The question is at which share of Ag replaced by Na the refractive index at 589 nm of AlAg2BS4 (I-4) reaches 2.74, within 0.02. Calculations with HSE06+BSE in VASP answer it. Before these calculations, all structures were relaxed with PBEsol. Runs are possible only at the following settings: 0, 25, 50 and 100 %.

The search starts at 25 %. The result is 2.62. This value is too low. One run does not show which way to go. A second run is therefore made at 50 %. It gives 2.51. Turning around, the next run is at 0 %. The result is 2.73. This value is within the tolerance around the target of 2.74. The search is complete after three runs.